Transverse strain of W3MoO12 (Pmm2) as a function of strain along [001] under uniaxial stress

The strain along [001] under uniaxial stress at which W3MoO12 (Pmm2) attains a transverse strain of 0.284 %, within 0.050 %, is sought through calculations with PBEsol in VASP. Values exist only at -3, -1.5, +1.5 and +3 %, with no intermediate settings.

A first calculation at +3 % yields -0.469 %. The value so far is too low. Since a crystal that is stretched in one direction usually shrinks across it, the next run uses +1.5 %, which gives -0.244 %. A linear estimate places the target at about -2.0 %. The run at the nearest setting, -1.5 %, yields 0.265 %. This is within the tolerance of the target, and the search ends.

All runs are summarized below in the order in which they were carried out.

| strain (%) | transverse strain (%) |
|---|---|
| 3 | -0.469 |
| 1.5 | -0.244 |
| -1.5 | 0.265 |